Aim of this experiment: find the strain along [001] under uniaxial stress that brings the transverse strain of Mo3Sb7 (Im-3m) to 0.62 % (tolerance 0.07 %). Method: r2SCAN, as implemented in VASP. For this question, only the settings -2, -1, +1 and +2 % are open to us in the runs.

The starting point is +1 %, with a result of -0.33 %. Known from physics: a crystal that is stretched in one direction usually shrinks across it. With the current value too low, the search moves to -2 % and obtains 0.65 %.

The result is within the tolerance, which completes the search. In total we made two runs. For reference, interpolation between the runs gives about -1.91 % for exactly 0.62 %.